Search over strain along [010] under uniaxial stress for a wanted transverse strain of HfTi2MoC4 (C2/m)

For HfTi2MoC4 (C2/m), the strain along [010] under uniaxial stress was sought at which the transverse strain equals -0.24 %, within 0.05 %. The answer was obtained from LDA calculations in SIESTA. The settings at which runs are possible are limited to -2.4, -1.2, +1.2 and +2.4 %.

A value of -0.52 % was obtained from the first run, at +2.4 %. It is known that a crystal that is stretched in one direction usually shrinks across it. With the current value too low, the search was therefore moved to -1.2 %, where 0.28 % was found. The last two runs, joined by a straight line, reach the target at about +1.1 %. The run at +1.2 %, the nearest available setting, gave -0.27 %. This agrees with the target of -0.24 % within the tolerance. In total, three runs were made.